We looked for a crystal with an elastic constant C11 of 46 GPa, within 10 GPa, among 13 crystals of space group R-3m. Each candidate was calculated in turn with MACE-MPA-0 in MACE.

The mean nearest-neighbour distance of each candidate was known from earlier calculations and is listed in the following table.

```
candidate,mean nearest-neighbour distance (Å)
ZnSnSe2,2.80
FeNi4Au2,2.56
Zr4NbN5,2.28
Mg2ZnCdSe4,2.75
Ti3NbC4,2.18
CoNi2RuSi8,2.35
Hf5P4C,2.51
LaMgPO,2.46
MnW3,2.70
SnPbCl4,3.03
Zr2V3Ni,2.69
Lu2BiAs,2.93
Ni4CuAuSn2,2.57
```

In choosing among the candidates, use was made of earlier results for crystals of space group R-3m: those with a larger mean nearest-neighbour distance had mostly shown a lower elastic constant C11.

1. The first candidate was Hf5P4C, whose elastic constant C11 came out at 260 GPa.
2. This was too high, so a crystal with a larger mean nearest-neighbour distance was taken next: Lu2BiAs, whose mean nearest-neighbour distance was 2.93 Å. It gave 104 GPa.
3. As the value was above the target, SnPbCl4 was calculated next, having a larger mean nearest-neighbour distance, 3.03 Å. It gave 52 GPa.

After three runs, SnPbCl4 was found to meet the target, with 52 GPa.